Question: at which biaxial strain in the (0001) plane does the mean nearest-neighbour distance of ZrHfTiN3 (P3m1) come to 2.227 Å, within 0.002 Å? I answer it with PET-MAD-S 1.6 calculations in UPET. My choice is limited to -2.4, -1.2, 0, +1.2 and +2.4 %.

The first run, at 0 %, gives 2.205 Å.

Current result: too low. Because stretching a crystal usually moves its atoms apart, the next setting is +2.4 %. It gives 2.226 Å.

That is within the tolerance, so I stop here.